In this section, the pressure was sought at which the lattice parameter a of NaAlSi (P4/nmm) reached 4.0528 Å to within 0.0070 Å. The runs were made with PET-OMAD-S in UPET 0.3.1. No settings other than 0, 2, 4 and 6 GPa could be used for the runs.

Starting at 0 GPa, the calculation gave 4.1067 Å.

The current result was too high. As pressure usually shortens the lattice parameters, the setting was moved to 2 GPa, where the value came out at 4.0552 Å. The result was therefore close enough to the target of 4.0528 Å, and no further runs were made.